Tuning the density of Si3SnC4 (P-43m) by biaxial strain in the (111) plane

Sought: the biaxial strain in the (111) plane at which Si3SnC4 (P-43m) has a density of 4.481 g/cm³, within 0.008 g/cm³. Calculated with PBEsol in CP2K 2026.2. No settings other than -1, -0.5, 0, +0.5 and +1 % are available for runs.

The search starts at 0 %, with a result of 4.444 g/cm³. The value so far is too low. Since stretching a crystal usually lowers its density, the next run uses -1 %, which gives 4.521 g/cm³. A straight line through the last two runs reaches the target at about -0.48 %. The nearest available setting, -0.5 %, gives 4.482 g/cm³. This is within the tolerance. The search is complete after three runs.